The question is this. At which shear strain between [001] and [110] does the mean nearest-neighbour distance of SiC (zinc blende) reach 1.870 Å, within 0.001 Å? Calculations with PBE in CP2K will answer it. The choice of setting is limited. A run can be made at 0, +1.5, +3 and +4.5 % only.

The search starts at +3 %, which gives 1.878 Å.
The value is above the target. The direction to move is not yet known, so we try 0 %. The result is 1.895 Å.
A straight line through the last two runs reaches the target at about +4.4 %. The nearest available setting is +4.5 %. It gives 1.870 Å.
The target of 1.870 Å is thus met. The search required three runs.